# Search for the biaxial strain in the (100) plane at which Sb2O5 (P2_1/c) reaches a set strain normal to the plane

At which biaxial strain in the (100) plane does the strain normal to the plane of Sb2O5 (P2_1/c) come to 0.68 %, within 0.10 %? I settle this with PBEsol calculations in the unnamed plane-wave code. My calculations are restricted to the settings -1.6, -0.8, +0.8 and +1.6 %, so I cannot evaluate any value in between.

I start at +0.8 %. The result is -0.68 %. The result so far is too low. Since a crystal that is stretched in a plane usually gets thinner across it, I move to -0.8 %, which gives 0.70 %. That meets the target of 0.68 % within the tolerance, and the search ends after two runs. Interpolated between the runs, the value of exactly 0.68 % lies at about -0.777 %.